Which of 11 crystals that contain boron has an effective electron mass of 0.400 mₑ, within a tolerance of 0.009 mₑ? To answer this, the effective electron mass is computed for each candidate in turn with HSE06 in VASP. Prior to these calculations, the structures were relaxed with r2SCAN.

The band gaps of the candidates are known from previous calculations and are given below.

```
candidate   structure  band gap (eV)
B5As4P            R3m            1.8
NaBO2           I-42d            8.2
AuBS2           I-42d            2.5
B5SbAs4           R3m            1.3
Sc2In2BN5         R3m            2.0
BSi2As          I-42d            0.7
B3Sb2As          P3m1            1.3
AgBO2           I-42d            2.9
Ga4BSb2As3        R3m            0.4
B3AsP2           P3m1            1.8
LiBS2           I-42d            3.4
```

Among crystals that contain boron, previous calculations indicate that a larger band gap generally accompanies a larger effective electron mass. The search is directed accordingly.

The search begins with B5As4P, for which the calculation gives 0.291 mₑ.

As the result is too low, LiBS2 is chosen next, its band gap of 3.4 eV being larger. It produces 0.404 mₑ.

This crystal thus satisfies the condition of the search, which ends here.